Question: at which biaxial strain in the (001) plane does CdF2 (fluorite) reach a mean nearest-neighbour distance of 2.3581 Å, to within 0.0010 Å? The answer comes from PBEsol calculations run in Quantum ESPRESSO. The available runs cover 0, +0.75, +1.5 and +2.25 %, and nothing in between or beyond.

Starting at 0 %, we get 2.3353 Å. The value so far is too low. Since stretching a crystal usually moves its atoms apart, the next setting to try is +0.75 %, which gives 2.3425 Å.

From the last two runs, a linear estimate gives roughly +2.38 %. The next run is at +2.25 %, the nearest available, and gives 2.3577 Å. That result is within the tolerance, which ends the search.